At what biaxial strain in the (010) plane does CuSbSe2 (Pnma) reach a mean nearest-neighbour distance of 2.4581 Å, within 0.0010 Å? I worked it out with PET-MAD-S 1.6 calculations in UPET. For this I'm restricted to runs at -2.4, -1.2, 0, +1.2 and +2.4 %.

My first run was at -2.4 %, which gives 2.4373 Å. At this point the value is too low. Since stretching a crystal usually moves its atoms apart, I moved to 0 %, which gave 2.4509 Å.

The straight line through the last two results hits the target around +1.3 %. The closest setting is +1.2 %, and that gives 2.4584 Å. That meets the target within the tolerance, after three runs.